The target is a volume per atom of 16.53 Å³ for Ag3W4 (Fmm2), with a tolerance of 0.02 Å³. Runs with EAM in LAMMPS are made at different values of the strain along [001] under uniaxial stress until it is met. The accessible settings are limited to -4.5, -3, -1.5 and 0 %.

Starting at −1.5 %, the calculation returns 16.70 Å³. Because stretching a crystal usually gives it more volume, the search can respond to a value that is too high in a definite way. It continues with −4.5 %. That run gives 16.46 Å³.

A linear estimate from the last two results points to about −3.6 %. The closest setting that can be used is −3 %. It yields 16.57 Å³. A linear interpolation between the results for −4.5 % and −3 % reaches the target of 16.53 Å³ at about −3.5 %. That point lies between two available settings. Neither of them meets the tolerance. The closest result is 16.57 Å³, for −3 %.